The question is which of 10 crystals that contain carbon has a shear modulus of 83.9 GPa, within 3.0 GPa. The shear modulus is calculated with PET-MAD-S 1.6 in UPET 0.3.1, one candidate at a time. For each candidate, the formation energy is known from earlier work. The table lists them.

```
candidate   structure  formation energy (eV/atom)
Zr3Mo3C2N4      P-3m1                     −0.5466
Zr3Hf3C2N4       Amm2                     −1.7157
Ti4SiC3      P6_3/mmc                     −0.9941
Ta2SiC           Pmm2                     −0.2721
Ti4InSnC2       P-6m2                     −0.8325
Zr3Nb2C5       I4/mmm                     −0.9016
TaC         rock salt                     −0.7302
Nb4CN3           Pmm2                     −1.1792
Ta2Nb2CN3        Cmmm                     −1.0717
YTaC2            R-3m                     −0.6256
```

A rule of thumb from earlier work on crystals that contain carbon: where the formation energy is higher, the shear modulus is mostly lower. This guides the choice here.

1. The calculation for Zr3Nb2C5, the first candidate, gives 167.3 GPa.
2. Too high. A higher formation energy should help, so Ta2SiC is next, with a formation energy of −0.2721 eV/atom, and it gives 83.2 GPa.

So this crystal is the one, found after two runs.